Density of KNaAl2Te4 (I422) as a function of strain along [001] under uniaxial stress

Which strain along [001] under uniaxial stress gives KNaAl2Te4 (I422) a density of 4.176 g/cm³, to within 0.008 g/cm³? Calculations with r2SCAN in the unnamed plane-wave code are used to find out. Consider only -3, -1.5, 0, +1.5 and +3 %, since runs at any other setting are not possible here.

Start with -3 %. The result is 4.247 g/cm³. The current result is too high. It is known that stretching a crystal usually lowers its density. The search therefore moves to 0 %, which gives 4.172 g/cm³. Since this agrees with the target 4.176 g/cm³ within the tolerance, the search stops here.